Target: a transverse speed of sound of 2.05 km/s, within 0.20 km/s, among 13 crystals with the rock-salt structure. Calculations run one candidate at a time, with WC in SIESTA 5.4.2. Known mean atomic mass of each candidate:

```
candidate  mean atomic mass (u)
NaH                       12.00
ZrAs                      83.07
MgO                       20.15
ZnO                       40.69
KH                        20.05
ZnTe                      96.49
ZrC                       51.62
CdTe                     120.00
PbTe                     167.40
HfN                       96.25
ScN                       29.48
GaN                       41.87
NiO                       37.35
```

The choice follows earlier results for crystals with the rock-salt structure: those with a higher mean atomic mass mostly have a lower transverse speed of sound.

Starting with NiO: 2.87 km/s. The value lies above the target. A higher mean atomic mass is called for, and ZrAs, at 83.07 u, gives 3.13 km/s. Against the rule of thumb, ZrAs moved the result away from the target. So the mean atomic mass is not the only factor. Searching on. Since the value is too high, CdTe is tried next for its higher mean atomic mass of 120.00 u. It gives 1.84 km/s. Linear estimate from the last two results: a mean atomic mass of about 113.99 u. Next is ZnTe (96.49 u), the closest left, with 2.13 km/s. This is the crystal sought, and the search ends.